Finding a crystal with the right mean nearest-neighbour distance among crystals of 5 elements

We have 15 crystals of 5 elements and want the one whose mean nearest-neighbour distance is 2.36 Å, within 0.02 Å. Each candidate gets its own PET-MAD-S 1.6 calculation in UPET, one after another. To guide the choice, this is the mean atomic mass of every candidate, already known:

| candidate | structure | mean atomic mass (u) |
|---|---|---|
| Sc2Al3GaIn2N8 | C2/m | 36 |
| AlGaIn2As2N2 | Pc | 63 |
| KLaZrTiO6 | I-4 | 41 |
| AlGa6InSb6As2 | Imm2 | 90 |
| HfPt2TeSe3S2 | Cm | 111 |
| Mg4Si2GeSnN8 | P1 | 29 |
| ZnCd3TeSe2S | Pm | 90 |
| Al2Ga2AsP2N | Pm | 43 |
| ZnCu2SnSe3S | Cm | 73 |
| HfTiWMoSi4 | Pmm2 | 77 |
| Ga2In4Sb3As2P | C2 | 95 |
| Ge2Sb2Te3SeS | Cm | 98 |
| AlIn3SbAsP2 | Ima2 | 79 |
| SrZrTiPbO6 | Pmm2 | 53 |
| Al3InSb2AsP | Pmm2 | 68 |

Earlier results for crystals of 5 elements show that a higher mean atomic mass mostly goes with a larger mean nearest-neighbour distance, and we use that to pick the next candidate.

Beginning with AlIn3SbAsP2, we get a mean nearest-neighbour distance of 2.51 Å.

The result is too high, so a crystal with a lower mean atomic mass comes next: AlGaIn2As2N2, with a mean atomic mass of 63 u. It gives 2.11 Å.

Drawing a straight line through the last two points, the target should sit near a mean atomic mass of 73 u. The closest remaining candidate is ZnCu2SnSe3S, at 73 u, which gives 2.36 Å.

This is the one we wanted, and the search ends after three runs.